The target was a distance to the site's neighbours of 2.347 Å, within 0.001 Å, for TiS2 (sheet), to be reached by choosing the share of Ti replaced by Al. The calculations were done with GFN1-xTB in tblite. The settings open to the runs were limited to 0, 8.33, 14.29 and 25 %.

At 0 %, the first result was 2.372 Å. Because the first run had already used an extreme setting and its value was too high, the search could only move in one direction. The next run used 14.29 %, which gave 2.347 Å. This met the target within the tolerance. In all, two runs were made.